The question for this entry: at which biaxial strain in the (100) plane does the minimum direct gap of Al2SiO5 (Pnma) reach 5.369 eV, within 0.030 eV? We answer it with PBE calculations in SIESTA. The crystal structures were relaxed beforehand with PBEsol, not with the method used for these values. The setup allows runs at -3, -1.5, 0, +1.5 and +3 % and at nothing in between.

Starting point: 0 %, which gives 5.263 eV. That is too low, and a single run does not tell us which way to go, so we make a second run at -3 %. It gives 5.447 eV. Fitting a straight line to the last two runs gives an estimate of about -1.7 %. We take -1.5 %, as close as we can get, and obtain 5.380 eV. The result lies within the tolerance, and we stop the search at this point.